# Finding the thickness of a film with (11-20) faces that gives AlBPN (P3m1) a target band gap

The target is a band gap of 1.90 eV for AlBPN (P3m1), with a tolerance of 0.02 eV, and the setting to be varied is the thickness of a film with (11-20) faces. The calculations are done with PBE in the unnamed code. For this question, the available settings are 6.3, 7.9, 9.5 and 11.1 Å. Runs at any setting in between cannot be made.

The search begins at 9.5 Å, where the result is 1.61 eV.

This falls short of the target. To learn which way the setting has to go, a second run is made at 11.1 Å, giving 1.52 eV.

This moved away from the target, and the search therefore turns to the other side, to 7.9 Å, where the result is 1.71 eV.

The direction of the last step was right, but its size was not sufficient. At 6.3 Å, further along, the calculation gives 1.91 eV.

With this result the target of 1.90 eV is met within the tolerance, and the search ends.